**Screening crystals of space group Imm2 that contain nitrogen by transverse speed of sound**

This section describes a search over 14 crystals of space group Imm2 that contain nitrogen. The target is a transverse speed of sound of 3.18 km/s, with a tolerance of 0.08 km/s, and each transverse speed of sound is computed with MACE-MPA-0 in MACE, one candidate at a time.

The mean atomic mass is known beforehand for all candidates and is given in the following table.

```json
[
  {"candidate": "B3PN2", "mean atomic mass (u)": 15.2},
  {"candidate": "HfTiCrN3", "mean atomic mass (u)": 53.4},
  {"candidate": "Ti2NbCN2", "mean atomic mass (u)": 38.1},
  {"candidate": "ZrTiVN3", "mean atomic mass (u)": 38.7},
  {"candidate": "TiV2W3N6", "mean atomic mass (u)": 65.4},
  {"candidate": "Zr3Si3N8", "mean atomic mass (u)": 33.6},
  {"candidate": "Zr2HfTiNbN5", "mean atomic mass (u)": 57.2},
  {"candidate": "VWN2", "mean atomic mass (u)": 65.7},
  {"candidate": "Nb2V2CN3", "mean atomic mass (u)": 42.7},
  {"candidate": "ZrHfNbN3", "mean atomic mass (u)": 67.4},
  {"candidate": "Al3Ga2AsN4", "mean atomic mass (u)": 35.1},
  {"candidate": "Ti2VW3N6", "mean atomic mass (u)": 65.2},
  {"candidate": "AlGaInN3", "mean atomic mass (u)": 42.3},
  {"candidate": "HfTiNbN3", "mean atomic mass (u)": 60.2}
]
```

In crystals of space group Imm2 that contain nitrogen, as earlier results show, the transverse speed of sound mostly decreases as the mean atomic mass becomes higher. This served as our guide in the search.

1. First we calculate ZrTiVN3 and obtain 3.91 km/s.
2. Too high, so we move to a higher mean atomic mass. The candidate HfTiCrN3 has 53.4 u and gives 3.30 km/s.
3. A linear estimate from the last two results gives a mean atomic mass of about 56.3 u. The closest remaining candidate is Zr2HfTiNbN5, at 57.2 u. It gives 3.66 km/s.
4. With Zr2HfTiNbN5 the value went the wrong way, contrary to the rule of thumb. This shows that the mean atomic mass alone does not decide the result, and the search goes on. To bring the value down, we take ZrHfNbN3, which has a higher mean atomic mass (67.4 u). This gives 3.21 km/s.

This is within the tolerance of the target value, so this crystal is the one we wanted and no further candidates need to be checked.